To find the pressure at which the mean nearest-neighbour distance of HfCo2Si2 (I4/mmm) is 2.341 Å, within 0.001 Å, I ran a series of calculations with PBEsol in Quantum ESPRESSO 7.5. Runs are possible only at 0, 2, 4 and 6 GPa, so that is the set of settings to choose from.

The first run, at 6 GPa, gave 2.321 Å. The value so far was too low, and since pressure usually brings the atoms closer together, the next setting had to lie on the side that corrects this. I chose 2 GPa, which gave 2.334 Å. The last two runs, joined by a straight line, point to about -0.2 GPa. I ran the nearest setting available, 0 GPa, which came out at 2.341 Å. Since this lies within the tolerance, the search was complete after three runs.